Using revPBE+D3(BJ) in VASP 6.6.1, the formation energy is calculated candidate by candidate until one of the 8 crystals that contain zinc comes within 0.070 eV/atom of −0.516 eV/atom.

The following table lists the known mean atomic mass of each candidate.

\begin{tabular}{lrr}
\hline
candidate & structure & mean atomic mass (u) \\
\hline
CaZn5O6 & P3m1 & 38.58 \\
MgZnO2 & Pmn2\_1 & 30.42 \\
ZnHgTeS & R3m & 106.41 \\
MgZnO2 & P3m1 & 30.42 \\
MgZn5O6 & P3m1 & 37.27 \\
MgZnAgSn & F-43m & 79.07 \\
Cu2ZnSnS4 & I-42m & 54.93 \\
MgZnO2 & R-3m & 30.42 \\
\hline
\end{tabular}

For crystals that contain zinc, earlier results suggest that the formation energy is mostly higher where the mean atomic mass is higher. Candidates are chosen with this in mind.

First in line is MgZnO2 (Pmn2_1), with a formation energy of −2.011 eV/atom. Since the value is below the target, a candidate with a higher mean atomic mass is chosen: MgZnAgSn, at 79.07 u. Its result is −0.012 eV/atom. That is too high, so a crystal with a lower mean atomic mass comes next: Cu2ZnSnS4, with 54.93 u. It gives −0.518 eV/atom. Here the search is complete. This is the crystal that matches −0.516 eV/atom.